Tuning the volume per atom of GaSb (zinc blende) by biaxial strain in the (001) plane

Using PBEsol in the unnamed plane-wave code, we search for the biaxial strain in the (001) plane at which GaSb (zinc blende) has a volume per atom of 28.826 Å³, to within 0.060 Å³. Calculations are available only at -2, -1, 0, +1 and +2 %.

At 0 %, the first calculation yields 28.535 Å³. The value so far is too low. Since stretching a crystal usually gives it more volume, the next run used +2 %, which gave 29.134 Å³.

A straight line through the last two runs reaches the target at about +1.0 %. The nearest available setting, +1 %, gives 28.835 Å³. The target of 28.826 Å³ is thus met within the tolerance, and the search stops here.